This section searches 13 crystals of space group P-43m for a mean nearest-neighbour distance of 2.4995 Å within 0.0300 Å, calculating one candidate after another with CHGNet 0.3.0 in the chgnet package. Known mean atomic mass of the candidates:

| candidate | mean atomic mass (u) |
|---|---|
| GaIn3Bi4 | 156.3 |
| Si3Ge5 | 55.9 |
| Ge5Sn3 | 89.9 |
| NaLi4Ag3S4 | 41.9 |
| Hf3SnO8 | 65.2 |
| Hf3GeO8 | 61.3 |
| ZnCd3S4 | 66.4 |
| Ga4Sb3P | 84.4 |
| GaIn3P4 | 67.3 |
| GaIn3Sb4 | 112.7 |
| GaAl3As4 | 56.3 |
| Ga4As3P | 66.8 |
| GaIn3As4 | 89.2 |

The choice is guided by earlier results for crystals of space group P-43m, in which a higher mean atomic mass was mostly accompanied by a larger mean nearest-neighbour distance.

The first candidate is GaIn3As4, with a mean nearest-neighbour distance of 2.5736 Å. The value is above the target, which calls for a lower mean atomic mass. Ga4Sb3P, at 84.4 u, gives 2.5083 Å. This crystal is the one sought, and the search ends after two runs.